# Screening crystals that contain tin by their maximum zone-centre phonon frequency without LO shift

This section shows how to search a set of 14 crystals that contain tin for a maximum zone-centre phonon frequency without LO shift of 105.2 cm⁻¹, within 20.0 cm⁻¹. The maximum zone-centre phonon frequency without LO shift of each candidate is calculated in turn with MACE-MPA-0 in MACE.

Before we begin, it is helpful to see the volume per atom of each candidate. The values in the table come from earlier calculations.

| candidate | volume per atom (Å³) |
|---|---|
| ZnCdSnO4 (Imma) | 13.3 |
| Hf2GeSnO8 (Cmmm) | 11.9 |
| HfSnPb2O6 (I4mm) | 14.4 |
| ZnAu2SnS4 (I-42m) | 23.2 |
| CaSn2PbO6 (R3m) | 14.1 |
| TiSiSn2O8 (P-1) | 10.8 |
| Si2GeSnO8 (Cmm2) | 9.5 |
| SnPbTe2 (R-3m) | 34.1 |
| HfRuSn2O6 (C2/m) | 13.2 |
| Hf5SnN8 (R-3m) | 13.2 |
| BaSr2Sn3O9 (Cmmm) | 14.1 |
| In3Pd8Sn (P-6m2) | 17.3 |
| HfAl2SnO6 (R3) | 11.1 |
| Li8ZrSnO8 (Amm2) | 11.1 |

It helps to know a trend seen in earlier results for crystals that contain tin: a larger volume per atom usually comes with a lower maximum zone-centre phonon frequency without LO shift. We rely on this trend when picking candidates.

Our starting candidate is In3Pd8Sn, whose maximum zone-centre phonon frequency without LO shift is found to be 183.9 cm⁻¹.

The result lies above the target. We therefore turn to ZnAu2SnS4, which has a larger volume per atom of 23.2 Å³, and obtain 278.7 cm⁻¹.

Against our expectation, ZnAu2SnS4 takes us further from the target. Evidently the volume per atom does not determine the result on its own. Since the value is too high, the next candidate should have a larger volume per atom. We take SnPbTe2 (34.1 Å³) and find 105.6 cm⁻¹.

This crystal therefore meets the target of 105.2 cm⁻¹, and the search is complete. It took three runs.